### Pressure required for a given minimum direct gap of BaMgSe2 (R-3m)

For BaMgSe2 (R-3m), the pressure is varied until the minimum direct gap equals 1.990 eV within 0.020 eV. Each run uses PBE in VASP 6.6.1. For this search, runs are limited to 0, 2, 4 and 6 GPa.

Starting point: 0 GPa, with a result of 1.844 eV. Because the starting setting lies at the edge of the range and its result is too low, the remaining settings all lie on one side. Of these, 2 GPa is run next and yields 1.983 eV. This is within the tolerance of the target, and the search stops after two runs.